Finding which of the 10 films that contain oxygen has an electron affinity of 2.34 eV, within 0.10 eV, meant calculating the candidates one after the other, which I did with WC in SIESTA. For the structures, I took the ones previously relaxed with PBEsol. From earlier calculations, the band gap of each candidate is already known, as the table below shows.

```
candidate       crystal structure                     film  band gap (eV)
LiSiNO(100)                Pca2_1                   13.0 Å            3.6
SiGeN2O(001)                 P2_1                   19.2 Å            2.8
MgO(10-10)                      –  12 Å, Mg at the surface            3.2
TiCrO4(100)                Pmn2_1                    5.8 Å            0.3
Zr3Se2O4(001)                   –   8 Å, Se at the surface            0.8
AlInO3(100)                  C2/m                   12.6 Å            2.5
Li4SiGeO6(010)                 Cm                   14.2 Å            4.1
HfTiO4(001)                  P2/c                    5.1 Å            2.9
Mg3Zn2O5(110)              I4/mmm                    4.2 Å            2.0
Ti2N2O(010)                Cmc2_1                    9.0 Å            2.2
```

The choice was guided by earlier results for films that contain oxygen, where those with a larger band gap mostly have a smaller electron affinity.

The search began with TiCrO4(100), at 5.16 eV. This was too high, which called for a larger band gap. I chose HfTiO4(001) at 2.9 eV, and the result was 3.02 eV. A linear estimate from the last two results gives a band gap of roughly 3.7 eV, so I took LiSiNO(100), the nearest of those left at 3.6 eV, and got 2.40 eV. That matches 2.34 eV, so this crystal is the one the search was after.